### Determination of the strain along [100] under uniaxial stress at which Cs2LaTa2O8 (P4/mmm) attains a target uniaxial stress

It was to be determined at which strain along [100] under uniaxial stress the uniaxial stress of Cs2LaTa2O8 (P4/mmm) comes to 1.2 GPa within 0.3 GPa. Calculations were performed with VASP 6.6.1 at the PBE level. Only the settings -1.6, -0.8, +0.8 and +1.6 % can be used for the runs.

The starting point was +1.6 %, for which 2.7 GPa was found. So far the result is too high. It is known that more stretching needs more tensile stress. Accordingly, -0.8 % is chosen as the next setting, and -1.4 GPa is obtained. A linear estimate from the two most recent runs gives about +0.72 %. Since +0.8 % is the nearest available setting, it was used. The result was 1.4 GPa. This lies within the tolerance, and the search is ended.